Finding a crystal with a given minimum direct gap among crystals that contain lead

We have 12 crystals that contain lead. We want one with a minimum direct gap of 2.9 eV, give or take 0.1 eV. Each candidate is calculated separately with PBE in CP2K. Earlier calculations already give the volume per atom for each candidate. The table shows them.

| candidate | volume per atom (Å³) |
|---|---|
| Rb2SrPbBr6 (P2_1/c) | 40.146 |
| SnPb2S4 (Ama2) | 28.149 |
| Tl2SnPbI6 (P4/mmm) | 50.696 |
| CaHf2PbO6 (Pmm2) | 14.125 |
| CdPb3Te2Se2 (R3m) | 30.970 |
| GaPb3PO7 (P6_3mc) | 17.105 |
| Mg2PbSe2S (P-3m1) | 23.245 |
| Hf2SnPbO6 (P4/mmm) | 14.067 |
| Pb6Te3Se2S (C2) | 32.500 |
| CaTi2PbO6 (Pmm2) | 13.579 |
| SrSn2PbO6 (Amm2) | 14.326 |
| HfGePbO6 (P2) | 22.148 |

Earlier results for crystals that contain lead show a trend. Those with a larger volume per atom mostly have a smaller minimum direct gap. We use this to guide the choice.

1. We calculate Rb2SrPbBr6 first and get 2.6 eV.
2. The result is too low, so the next volume per atom should be smaller. Pb6Te3Se2S has 32.500 Å³. It gives 0.4 eV.
3. The rule of thumb fails for Pb6Te3Se2S. Its result is further from the target. The volume per atom is only part of the picture. We fell short. So we pick CaTi2PbO6, which has a smaller volume per atom of 13.579 Å³. The result is 2.9 eV.

This meets 2.9 eV within the tolerance. So the search has found its crystal.